The task is to find, among 13 point defects in crystals that contain hafnium, a crystal whose defect formation energy is 9.443 eV within 0.500 eV. I run r2SCAN+rVV10 in the unnamed code for one candidate after another. Earlier calculations give the outward shift of the neighbours for each candidate, as listed here.

```
candidate      crystal structure                                                                                      defect  mean outward shift of neighbours (Å)
ZrHfTi2W8                   P3m1                            W-on-Ti antisite (next to 3 Ti, 12 W and 1 Zr), cell of 36 atoms                                −0.004
Hf3ZnN                      Cmcm                                                 Hf vacancy (14-fold site), cell of 29 atoms                                 0.053
ZrHf2Si4SnO16               Immm                                                   O vacancy (site 2 of 5), cell of 23 atoms                                 0.147
Hf3NbC4                     R-3m                                                  Hf vacancy (site 2 of 2), cell of 31 atoms                                 0.090
Zr2HfTiO8                  I-42m                                                         Hf-on-Zr antisite, cell of 48 atoms                                −0.011
Hf2TaNbC4                   C2/m                                                  Hf vacancy (site 3 of 3), cell of 31 atoms                                 0.061
Hf3WSe8                     Pmm2                                            W-on-Hf antisite (site 3 of 3), cell of 24 atoms                                −0.103
Zr4HfC2N3                    R3m                                                  Zr vacancy (site 1 of 4), cell of 29 atoms                                 0.115
HfSn2SeS5                   P3m1                                                          S-on-Se antisite, cell of 36 atoms                                −0.020
ZrHfN2                    P4/mmm  N vacancy (next to 4 Hf and 2 Zr), +1% biaxial strain in the (001) plane, cell of 31 atoms                                −0.017
ZrHf3O8                    P-4m2                                           Zr-on-Hf antisite (site 2 of 2), cell of 48 atoms                                 0.013
ZrHfO4                    I4_1/a                                                                Hf vacancy, cell of 23 atoms                                 0.038
ZrHfGe2O8                    I-4                                                  Ge vacancy (site 1 of 2), cell of 23 atoms                                 0.117
```

Among point defects in crystals that contain hafnium, earlier results show that a larger outward shift of the neighbours mostly comes with a higher defect formation energy. So I use the outward shift of the neighbours to decide which candidate to try. I begin the search with the W-on-Ti antisite in ZrHfTi2W8 and obtain 1.112 eV. The result is below the target. I therefore choose the Ge vacancy in ZrHfGe2O8, with a larger outward shift of the neighbours of 0.117 Å, and get 11.394 eV. From a linear estimate through the last two results, I expect the target near an outward shift of the neighbours of 0.094 Å. The closest remaining candidate is the Hf vacancy in Hf3NbC4, at 0.090 Å. It yields 9.465 eV. So this crystal is the one I wanted, and I stop here.